Finding the share of Zn replaced by Mg that gives Zn6TeSe3S2 (Pm) a chosen volume per atom

Using MACE-MPA-0 in MACE, we search for the share of Zn replaced by Mg at which the volume per atom of Zn6TeSe3S2 (Pm) equals 27.12 Å³, give or take 0.20 Å³. Since calculations could be done at 0, 16.7, 50, 83.3 and 100 % only, the question must be answered among these values.

Starting at 50 %, we find 25.19 Å³. The value is below the target. With only one point we cannot tell the direction, so we try 0 % as well, which gives 23.40 Å³. Since the result moved away from the target, we switch to 83.3 % on the other side and find 26.43 Å³. The step helped but was too small, so we continue to 100 % and find 27.02 Å³. With 27.02 Å³ at 100 %, the target of 27.12 Å³ is met, after four runs.